This search looks for the biaxial strain in the (0001) plane that gives MgTiBi2O6 (R-3) a mean nearest-neighbour distance of 2.0646 Å, within 0.0010 Å. Each run is a calculation with PBEsol in VASP 6.6.1. Runs were possible at a fixed set of values, namely 0, +0.5, +1 and +1.5 %.

A first run at 0 % returns 2.0574 Å. The value stands too low at this point. Because stretching a crystal usually moves its atoms apart, the right move is clear. The search goes to +0.5 %. There it finds 2.0624 Å. The value moved toward the target but did not reach it. The next run, at +1.5 %, goes further. It gives 2.0722 Å. The runs at +0.5 % and +1.5 % bracket the target. A run at +1 %, in between, gives 2.0673 Å. No setting hits the target. The results for +0.5 % and +1 %, two neighbouring settings, bracket 2.0646 Å. Both miss by more than the tolerance. The nearest is +0.5 %, which gives 2.0624 Å. Drawing a straight line between the two results puts the target at roughly +0.72 %.